This search looks for a crystal among 8 crystals of space group P3m1 whose Young's modulus comes to 271 GPa, to within 9 GPa. Each is calculated in turn with SevenNet-l3i5 in SevenNet 0.13.0. Earlier calculations supply volume per atom for all candidates, listed below.

```
candidate,volume per atom (Å³)
In6As5P,29.12
Hf3CrMo2N6,10.83
CoRh,12.60
TaVMoC3,10.29
NiCu2AuSn4,19.74
La2LuYO6,15.02
Cd4SeS3,27.14
HfWC,14.16
```

Among crystals of space group P3m1, earlier results link a larger volume per atom to a lower Young's modulus in most cases. The search uses this to pick the next candidate.

The first crystal calculated is NiCu2AuSn4, with a Young's modulus of 55 GPa. The result is below target, so TaVMoC3, with a smaller volume per atom of 10.29 Å³, is next. It gives 300 GPa. The last two points, joined by a straight line, reach the target at volume per atom ≈ 11.41 Å³. Next Hf3CrMo2N6 (10.83 Å³): 270 GPa. Match found after three runs: this is the crystal that was sought.